# Search over biaxial strain in the (111) plane for a target density of Al2Cu (antifluorite)

The aim was to find the biaxial strain in the (111) plane at which the density of Al2Cu (antifluorite) reached 4.021 g/cm³, within 0.005 g/cm³. This was determined by calculations with PET-MAD-S 1.6 in UPET 0.3.1. No settings other than -0.5, 0, +0.5 and +1 % could be used for the runs.

The first run, at 0 %, gave 4.082 g/cm³.

The current value was too high, and because stretching a crystal usually lowers its density, the search turned to the side this implied. At +0.5 % the result was 4.052 g/cm³.

From a linear estimate based on the last two runs, the target was expected at about +1.02 %. The next run, at +1 %, gave 4.022 g/cm³.

This met the target of 4.021 g/cm³ within the tolerance, and no further runs were made.